### Ga2In4As3P3 (Cm): biaxial strain in the (001) plane required for a target in-plane stress

The question is at which biaxial strain in the (001) plane the in-plane stress of Ga2In4As3P3 (Cm) reaches 3.3 GPa, within 0.4 GPa. Calculations with PET-OMat-S+D3(BJ) in UPET answer it. Runs could be performed at -3, -1.5, +1.5 and +3 % and at no other settings.

At -1.5 %, the first run yields -1.9 GPa.

The value so far is too low. Since more stretching needs more tensile stress, the next setting is +1.5 %, which gives 1.9 GPa.

Drawn through the last two runs, a straight line meets the target at about +2.6 %. The next run is at +3 %, the nearest setting, and gives 3.6 GPa.

This is close enough to the target, and three runs suffice.

In order of execution, the runs are as follows.

| strain (%) | in-plane stress (GPa) |
|---|---|
| -1.5 | -1.9 |
| 1.5 | 1.9 |
| 3 | 3.6 |